## Choosing among crystals of four elements by effective hole mass

The task is to find, among 12 crystals of four elements, one with an effective hole mass of 2.602 mₑ within 0.100 mₑ. Candidates are calculated one after another using PBEsol in VASP. The following table gives the band gap for each candidate, as found in earlier calculations.

```
candidate    structure  band gap (eV)
ZrHfPb2O6         I4mm          2.150
Al4In2As3P3       P3m1          0.878
Sc2AlGaN4          I-4          2.698
Li2TaAsO6           R3          2.837
NbAu3Te3Se         R3m          0.823
Ba2Zr2N3F3       P-4m2          1.661
Zn6Te2Se3S          C2          1.108
BaNa4S2Br2      P4/mmm          2.064
ScAlIn2N4         P3m1          0.945
YTaGe2O8         I-4m2          3.651
Al4GaSb4As          Cm          0.675
Sc4TeSeC2          R3m          0.368
```

In earlier results for crystals of four elements, crystals with a larger band gap have usually had a larger effective hole mass. The search makes use of this trend. For NbAu3Te3Se, the first candidate, the calculated effective hole mass is 0.267 mₑ. Too low. A larger band gap should help, so Li2TaAsO6 is next, with a band gap of 2.837 eV. It gives 2.708 mₑ. A straight line through the last two results puts the target at a band gap of about 2.750 eV. Of the remaining candidates, Sc2AlGaN4 comes nearest (2.698 eV), and it gives 2.643 mₑ. This crystal meets the requirement, so no further candidates need to be checked.